For Y (hcp), the question was at which pressure its lattice parameter a would equal 3.54 Å, within 0.01 Å. It was answered with LDA calculations run in CP2K. Only 0, 1, 2 and 4 GPa were available as settings for the runs.

At 1 GPa, the first result was 3.51 Å. The value so far was too low. Since pressure usually shortens the lattice parameters, the next run used 0 GPa, which gave 3.54 Å. That value was close enough to 3.54 Å, and the search stopped there, having taken two runs.